### Screening crystals of three elements for a chosen minimum direct gap

Question: which of the 12 crystals of three elements has a minimum direct gap of 3.208 eV, within 0.100 eV? I calculate the minimum direct gap with HSE06@PBE in GPAW 26.7.0, one candidate at a time. The structures were relaxed beforehand with LDA, not with the method used here.

Known mean atomic mass of each candidate:

| candidate | mean atomic mass (u) |
|---|---|
| CaBe3O8 (R-3) | 16.3 |
| ZnHgF4 (Cmmm) | 57.0 |
| Y3C2Br (P-3m1) | 61.8 |
| Al6As5P (P3m1) | 47.3 |
| HfSnS3 (Pnma) | 78.7 |
| LiGaO2 (P4/mmm) | 27.2 |
| MgCdSe2 (P3m1) | 73.7 |
| Ga2BP3 (Cc) | 40.5 |
| Sn4Se3S5 (R3m) | 72.7 |
| Na2SO4 (Fddd) | 20.3 |
| Zn5CdO6 (Cm) | 44.6 |
| GaBP2 (R3m) | 35.6 |

Among crystals of three elements, a higher mean atomic mass has mostly gone with a smaller minimum direct gap in earlier results, so I let the mean atomic mass guide my choice. Run 1 is Sn4Se3S5, giving 1.237 eV. Below target, so I go to Al6As5P, with a lower mean atomic mass of 47.3 u, and get 2.896 eV. The linear estimate from the last two results is a mean atomic mass of roughly 42.5 u. The closest remaining candidate is Ga2BP3, at 40.5 u. Result: 2.204 eV. For Ga2BP3 the value went the wrong way despite its mean atomic mass, so the rule of thumb does not hold every time. The search continues. Since the value is too low, I pick LiGaO2, whose mean atomic mass is lower at 27.2 u. Result: 3.263 eV. This is the crystal I was looking for, and the search ends after four runs.